Using r2SCAN in the unnamed code, I look for the pressure at which NaAuRe2O8 (I-4) reaches a change in volume per atom of −6.0 %, within 0.3 %. I can run calculations only at the following settings: 1.5, 3, 4.5 and 6 GPa.

Run one, at 1.5 GPa: −3.2 %. My first run used the setting at one end of the range, and its result came out too high. That leaves only settings on one side, so I ran 4.5 GPa next, which gives −8.1 %. A linear estimate from the two latest runs gives about 3.2 GPa. The closest setting I can use is 3 GPa. It gives −5.9 %. This result lies within the tolerance of the target, and I stop after three runs.